Task: find the share of In replaced by Pb at which the maximum atomic spin moment of InFe (P6/mmm) reaches 2.917 μB, within 0.001 μB. We answer this with HISS calculations in the unnamed code. The crystal structures were relaxed beforehand with another method, r2SCAN. You can run the calculation at 0, 16.7, 50, 83.3 and 100 %, but at no other setting.

We start at 50 %. The result is 2.998 μB. The result is above the target. To find the direction, we run at 0 %. This gives 2.917 μB. This is close enough to 2.917 μB. We stop after two runs.